Screening films with (11-20) faces that contain oxygen for a target electron affinity

Among 12 films with (11-20) faces that contain oxygen, which one has an electron affinity equal to 3.7 eV, to within 0.1 eV? We answer this by calculating the electron affinity of candidates in turn, using HSE06 in VASP. All geometries were taken from earlier relaxations with PBE.

For each candidate the band gap has been calculated before, and the values are listed in the table.

```
candidate         crystal structure    film  band gap (eV)
ZnO(11-20)                 wurtzite   9.9 Å            2.8
RhAgO2(11-20)                  R-3m   6.2 Å            1.3
MgZnO2(11-20)                  R-3m   6.1 Å            2.5
AlCuO2(11-20)              P6_3/mmc   7.2 Å            2.9
AlGaCu2O4(11-20)              P-3m1   7.4 Å            2.3
Mg2ZnCdO4(11-20)                R3m   6.2 Å            2.5
MgZn2CdO4(11-20)               P3m1   8.4 Å            2.7
GaCuO2(11-20)              P6_3/mmc   7.6 Å            2.0
SrCeO3(11-20)                  P3m1   7.7 Å            3.6
InCuO2(11-20)                  R-3m  10.1 Å            1.4
LaLuO3(11-20)                  P3m1   5.6 Å            3.5
LaCuSO(11-20)                 P-6m2   8.0 Å            2.8
```

In earlier results for films with (11-20) faces that contain oxygen, those with a larger band gap have mostly had a smaller electron affinity, so we choose candidates with this in mind. The first candidate is InCuO2(11-20), whose electron affinity comes out at 4.1 eV. The result is above the target. The next candidate should have a larger band gap, and GaCuO2(11-20), at 2.0 eV, gives 3.7 eV. The answer is GaCuO2(11-20), which gives 3.7 eV. This took two runs.